Problem: for Li3VO4 (Pmn2_1), which strain along [010] under uniaxial stress brings the volume per atom to 11.172 Å³ within 0.007 Å³? Each trial is a SevenNet-0 calculation in SevenNet. Only the settings -1.6, -0.8, 0, +0.8 and +1.6 % can be used for runs.

We begin at -0.8 % and obtain 11.085 Å³. So far the result is too low, and stretching a crystal usually gives it more volume. This points to +0.8 %, which gives 11.154 Å³. Right direction, but not far enough. Going on to +1.6 % gives 11.189 Å³. The target 11.172 Å³ falls between the results for the adjacent settings +0.8 % and +1.6 %, and neither lies within the tolerance. The closest result is 11.189 Å³, for +1.6 %. A linear estimate gives about +1.21 %.